The shear modulus was to come to 33.52 GPa, within 5.00 GPa, for one of 16 crystals of three elements. The candidates were calculated singly with MACE-MPA-0 in MACE 0.3.16. The table below lists the mean nearest-neighbour distance of each candidate, taken from earlier calculations.

\begin{tabular}{lrr}
\hline
candidate & structure & mean nearest-neighbour distance (Å) \\
\hline
Rb6BiAs & P4/mmm & 3.780 \\
Al2NiAg & R-3m & 2.564 \\
TiVFe2 & P4/mmm & 2.507 \\
Cu5AgSn2 & Pm & 2.662 \\
Ti2RuMo & P4/mmm & 2.696 \\
Sr3PN & Pm-3m & 2.749 \\
AlGaW6 & Pm-3 & 2.560 \\
Si2CO6 & C2 & 1.496 \\
Sc2CoPb & P4/mmm & 2.827 \\
BaLiBi & P-6m2 & 3.152 \\
CoNi3Rh & Imm2 & 2.472 \\
MnNi4Cu3 & I4/mmm & 2.542 \\
TiNi2W & P4/mmm & 2.636 \\
BeGeN2 & I-42d & 1.809 \\
LaCd2Ge2 & P-3m1 & 2.846 \\
Cd2TeS & R3m & 2.660 \\
\hline
\end{tabular}

Previous results for crystals of three elements indicated that the shear modulus mostly fell as the mean nearest-neighbour distance rose, those with a larger mean nearest-neighbour distance having a lower shear modulus. The search followed this.

The search began with AlGaW6, which gave 137.13 GPa. The result was too high. Next came Rb6BiAs, with a larger mean nearest-neighbour distance of 3.780 Å, which gave 4.81 GPa. This was too low, so a crystal with a smaller mean nearest-neighbour distance came next: LaCd2Ge2, whose mean nearest-neighbour distance was 2.846 Å. It gave 27.38 GPa. Drawing a straight line through the last two results gave a mean nearest-neighbour distance of about 2.592 Å. Al2NiAg, at 2.564 Å, was closest among those left and gave 36.12 GPa. This was the crystal that was sought, and the search stopped after four runs.